### Zn3Pt3Sn2 (Pmm2): adjusting strain along [100] under uniaxial stress to reach a required transverse strain

Problem: determine the strain along [100] under uniaxial stress that gives Zn3Pt3Sn2 (Pmm2) a transverse strain of 0.9 % ± 0.1 %. Method: MACE-MPA-0, as run in MACE. The admissible settings are -2, -1, +1 and +2 %, and no values between them are computed.

At +1 %, the starting point, the result is -0.4 %.

The value so far is too low. Since a crystal that is stretched in one direction usually shrinks across it, the next setting is -2 %, which gives 0.9 %.

Since this value is within the tolerance, no further run is needed. In total, the search took two runs.